Matching a target minimum optical phonon frequency within crystals that contain gallium

Which of these 14 crystals that contain gallium reaches a minimum optical phonon frequency of 128.5 cm⁻¹ (within 5.0 cm⁻¹)? We check one candidate after another with PET-OMat-S calculations in UPET 0.3.1. From previous calculations, we already know the bulk modulus of every candidate. They are listed below.

```
candidate	bulk modulus (GPa)
Y4AlGa3N8 (P3m1)	123
Ga3In2As5 (C2)	54
GaInN2 (P-4m2)	140
GaSnTe2 (P4/mmm)	44
Ti3Ga2Pd3B (Amm2)	133
Ga5BiSb4 (Cm)	41
GaAgHg2Te4 (I-42m)	35
Ga2In3As2P3 (R3m)	58
Be2GaCo4Ge (R-3m)	199
Ga12Mo (Im-3)	9
GaIn2AuSb4 (R3m)	41
Y4AlGaSb6 (Pm)	25
Ga3InBSb5 (R3m)	47
ZrGaAu (half-Heusler)	120
```

The choice is guided by a trend seen in earlier results for crystals that contain gallium: the ones with a higher bulk modulus mostly have a higher minimum optical phonon frequency.

First up is Ga5BiSb4, with a minimum optical phonon frequency of 27.8 cm⁻¹.

That is too low, so we pick a crystal with a higher bulk modulus next: Ti3Ga2Pd3B, whose bulk modulus is 133 GPa. It gives 78.0 cm⁻¹.

To bring the value up, we choose a crystal with a higher bulk modulus, namely Be2GaCo4Ge (199 GPa). The result is 125.2 cm⁻¹.

This crystal meets the target of 128.5 cm⁻¹ within the tolerance, and the search ends.